This entry identifies which of 12 crystals of space group Pmma that contain oxygen has a lattice parameter a of 5.5189 Å, within 0.0900 Å. It calculates the lattice parameter a for one candidate at a time with PET-OMat-S in UPET.

Below, the table shows the mean atomic mass of each candidate, available beforehand.

```
candidate  mean atomic mass (u)
SiGeO4                       27
TeSeO6                       38
TaWO5                        64
VWO5                         45
CrSeO6                       28
WMoO5                        51
HfWO5                        63
WMoO6                        47
RuWO5                        52
WSiO5                        42
InAu3O2                     123
TiSiO4                       23
```

Earlier results for crystals of space group Pmma that contain oxygen show that those with a higher mean atomic mass mostly have a larger lattice parameter a. This guides the choice of candidates.

1. A calculation for WMoO6, the first candidate, gives a lattice parameter a of 7.6236 Å.
2. The result exceeds the target. The search moves to a lower mean atomic mass and takes TiSiO4 (23 u), which gives 5.4792 Å.

With this match, the search concludes after two runs.